## Screening crystals that contain zinc for a wanted longitudinal speed of sound

This search goes through 12 crystals that contain zinc to find one with a longitudinal speed of sound of 3.092 km/s, within 0.070 km/s. The longitudinal speed of sound is calculated for one candidate at a time, using PBE in the unnamed plane-wave code. Here is the volume per atom of each candidate, taken from earlier calculations.

```
candidate              volume per atom (Å³)
ZnAgPt2 (P4/mmm)                       15.6
NbVZnCdO7 (P1)                         14.6
ZnCdO2 (P4/mmm)                        12.0
MgZn3Cd2O6 (C2)                        13.7
Zn2Ge2As3P (C2)                        22.7
ZnHgO2 (P3m1)                          14.9
Zn3HgTe2SeS (Cm)                       27.2
La4MgZn3 (Im-3m)                       27.7
ZnHg2Te2S (Cm)                         30.7
LiZnAs (half-Heusler)                  17.7
Zn3Mo (Cu3Au type)                     14.4
Zn2SiSnO6 (Cm)                         12.4
```

Among crystals that contain zinc, a larger volume per atom has mostly gone together with a lower longitudinal speed of sound in earlier results, which helps guide the choice here.

Starting with La4MgZn3, we get 3.554 km/s.

To bring the value down, we choose a crystal with a larger volume per atom, namely ZnHg2Te2S (30.7 Å³). The result is 3.053 km/s.

This crystal meets the target of 3.092 km/s within the tolerance, and the search ends.